A density of 5.74 g/cm³, within 0.01 g/cm³, was sought for CdTe (zinc blende) by varying the biaxial strain in the (001) plane. All runs were performed with PBEsol in VASP 6.6.1. Runs are restricted to the settings 0, +1.2, +2.4 and +3.6 %.

The search was begun at 0 %, where 5.82 g/cm³ was obtained.

Because stretching a crystal usually lowers its density, a value that is too high indicates on which side the next setting should lie. Accordingly, +1.2 % was tried, with a result of 5.78 g/cm³.

A linear estimate from the last two runs places the target near +2.4 %. The run was made at +2.4 %, the closest setting available, and gave 5.74 g/cm³.

This lies within the tolerance, and the search was ended after three runs.

A complete list of the runs, arranged in order of execution, is given in the following table.

| strain (%) | density (g/cm³) |
|---|---|
| 0 | 5.82 |
| 1.2 | 5.78 |
| 2.4 | 5.74 |